### Looking through crystals that contain nickel for the right mean nearest-neighbour distance

Here the task was to find, among 17 crystals that contain nickel, a crystal with a mean nearest-neighbour distance of 2.359 Å (tolerance 0.010 Å). We worked through them one by one with PBEsol calculations in the unnamed plane-wave code.

The mean atomic mass of every candidate was already known and was listed as follows.

```
candidate     structure  mean atomic mass (u)
Ni5AuSn6            R-3                100.22
AlNi6Sb            Pmm2                 62.61
Ni6Pt              R-3m                 78.18
CsNiCl3        P6_3/mmc                 59.59
Al4CoNi3             R3                 42.87
CoNiSi2          Pmc2_1                 43.45
CoNiRuGe6          Imm2                 72.72
Al4NiMo          I4/mmm                 43.76
NiRuSi2          Pmn2_1                 53.98
Al4Co3Ni2Ru3       P2/m                 58.78
Ni5SiAs          P4/mmm                 56.64
NiCu2            I4/mmm                 61.93
NiPt             P4/mmm                126.89
Co2Ni5Pt         P4/mmm                 75.80
MnCoNiPd           Pmm2                 69.75
FeNi3Pd3Pt        P-4m2                 93.28
Y2ZnNiO6            R-3                 39.79
```

For crystals that contain nickel, earlier results suggested that when the mean atomic mass was higher, the mean nearest-neighbour distance was mostly larger too. That steered the choice.

We started with NiRuSi2, which gave 2.330 Å.

With the result below the target, we chose Al4Co3Ni2Ru3, which had a higher mean atomic mass at 58.78 u, and got 2.452 Å.

To bring the value down, the next pick had a lower mean atomic mass. It was Ni5SiAs, whose mean atomic mass was 56.64 u, and the result was 2.361 Å.

That result met the target, and we were done after three runs.